**Determination of the share of Sn replaced by Nb that sets the shear modulus of VSn3O8 (Immm)**

This search looks for the share of Sn replaced by Nb that gives VSn3O8 (Immm) a shear modulus of 60.59 GPa, allowing 0.70 GPa. All runs are done in SevenNet with SevenNet-0. For this search, runs are limited to 0, 33.3, 66.7 and 100 %.

A first calculation at 66.7 % gives 59.16 GPa. Below target. To find the direction, the next run is made at 100 %, which gives 53.42 GPa.

Wrong direction. The next setting, 33.3 %, lies on the opposite side and yields 60.84 GPa. The value is within the tolerance. The search ends. By interpolation, the value would equal 60.59 GPa exactly at about 38.3 %.